# Screening crystals that contain nitrogen for minimum direct gap

Which of 12 crystals that contain nitrogen has a minimum direct gap of 1.2 eV, to within 0.2 eV? The minimum direct gap is obtained candidate by candidate from G0W0@PBE calculations in VASP. All structures had been relaxed with PBEsol prior to the calculations reported here.

The candidates and their previously known mean atomic mass are as follows.

| candidate | mean atomic mass (u) |
|---|---|
| YAl2N3 (P3m1) | 31 |
| Ga2B2PN3 (P3m1) | 29 |
| ScAl2InN4 (P3m1) | 34 |
| MgBe2N2 (P-3m1) | 14 |
| ScAl3Ga2N6 (Cm) | 29 |
| BC2N (P222_1) | 12 |
| Sr3PN (Pm-3m) | 62 |
| Sc2GaN3 (Immm) | 34 |
| Mg4ZrN4 (P-43m) | 27 |
| YAlIn2N4 (Pm) | 50 |
| Al2InN3 (I-4m2) | 35 |
| GaNO4 (I-4) | 25 |

Earlier calculations on crystals that contain nitrogen indicate that mean atomic mass and minimum direct gap mostly move in opposite directions: a higher mean atomic mass usually accompanies a smaller minimum direct gap. The candidates are chosen accordingly. The first candidate is BC2N, with a minimum direct gap of 3.6 eV. Since the result is too high, Ga2B2PN3 is chosen next for its higher mean atomic mass (29 u). Its calculation yields 2.0 eV. The last two results, taken on a straight line, point to a mean atomic mass of about 38 u. The closest remaining crystal, Al2InN3 with 35 u, gives 2.9 eV. The result for Al2InN3 moved away from the target, contrary to the rule of thumb, so the mean atomic mass does not determine the outcome alone. The search continues. A result above the target calls for a crystal with a higher mean atomic mass. The next candidate, YAlIn2N4 (50 u), gives 1.3 eV. With its result inside the tolerance, this crystal is the one sought, and no further candidates are examined.